The aim is to find the strain along [0001] under uniaxial stress at which Ga3InO6 (R3) has a band gap of 4.150 eV, within 0.007 eV. The band gap is calculated with GLLB-SC in GPAW 26.7.0. Before these calculations, all structures had been relaxed with PBEsol. The available settings are limited to -1.5, -0.75, 0, +0.75 and +1.5 %.

A first calculation at 0 % gives 4.231 eV. The result is too high. With only one point the direction is unknown, so the next run is at -1.5 %, giving 4.280 eV. Reversing the direction, the next run at +0.75 % gives 4.194 eV. From a linear estimate through the last two points, the target lies at about +1.90 %. The run at the nearest available setting, +1.5 %, gives 4.149 eV. The target value 4.150 eV is reached within the tolerance, which ends the search.

Below, the runs described in this section are listed in the order of execution.

```
strain (%)  band gap (eV)
0                   4.231
-1.5                4.280
0.75                4.194
1.5                 4.149
```